The question is which of 11 crystals that contain tin has a shear modulus of 32 GPa, to within 2 GPa. Candidates are calculated one after the other with PET-OMat-S in UPET. The mean nearest-neighbour distance of every candidate is known from earlier calculations. The following table collects these values.

| candidate | structure | mean nearest-neighbour distance (Å) |
|---|---|---|
| CuAgAuSn | Pmmm | 2.9108 |
| CoSn | P6/mmm | 2.6177 |
| Al4Cu4PdSn | Cm | 2.5004 |
| CdSnP2 | I-42d | 2.5608 |
| Na2FeSnS4 | I-42m | 2.4367 |
| Cd4SnSe3S2 | R-3m | 2.8315 |
| Ti2SnBrN3 | P4/mmm | 2.2367 |
| CdW6SnSe6 | P-6 | 2.7332 |
| CdAg2SnTe3S | Cc | 2.6500 |
| MoSn3O8 | Immm | 2.0686 |
| Mn3Co3Sn2 | P-4m2 | 2.6829 |

For crystals that contain tin, the shear modulus has mostly decreased as the mean nearest-neighbour distance increased in earlier results. The choice of the next candidate follows this pattern.

The search starts with Al4Cu4PdSn, which gives 49 GPa.

The value exceeds the target, so the search moves to a larger mean nearest-neighbour distance. The next candidate, CdAg2SnTe3S, has 2.6500 Å. It yields 13 GPa.

Drawing a straight line through the two latest results gives a mean nearest-neighbour distance of roughly 2.5710 Å. Among those left, CdSnP2 lies nearest, at 2.5608 Å. It yields 29 GPa.

The search ends without a match. The results so far and the rule that guided the search put the mean nearest-neighbour distance of the wanted crystal between 2.5004 Å and 2.5608 Å. None of the untried candidates falls in that range. The closest result was that of CdSnP2, at 29 GPa.